Screening crystals of three elements for a target effective electron mass

Among 9 crystals of three elements, the one with an effective electron mass of 0.39 mₑ, within 0.02 mₑ, was sought by calculating one candidate after another with optB88-vdW in SIESTA. Before these calculations, all structures were relaxed with r2SCAN+D3(BJ). The following table gathers the band gap of the candidates, taken from earlier calculations.

| candidate | band gap (eV) |
|---|---|
| GaInSe2 (P3m1) | 0.521 |
| GaInS2 (P6_3mc) | 1.035 |
| PtSn2S6 (C2/m) | 1.230 |
| HfSeS (P2_1/m) | 0.751 |
| B2PN (Amm2) | 1.129 |
| In3Se2S (Cm) | 0.515 |
| HfSeS (C2/m) | 0.766 |
| ZnSn5O6 (P4mm) | 0.607 |
| MgSn5O6 (P4mm) | 0.579 |

For crystals of three elements, previous results indicate that the effective electron mass is mostly larger when the band gap is larger, and the search made use of this.

Starting with HfSeS (P2_1/m), the calculation yields 0.73 mₑ. Since the result lies above the target, the next candidate has a smaller band gap. It is In3Se2S, at 0.515 eV, and it gives 0.10 mₑ. A straight line through the last two results puts the target at a band gap of about 0.624 eV. Of the candidates left, ZnSn5O6 comes nearest, at 0.607 eV, and it gives 0.39 mₑ. That matches 0.39 mₑ within the tolerance, so this crystal is the one being looked for.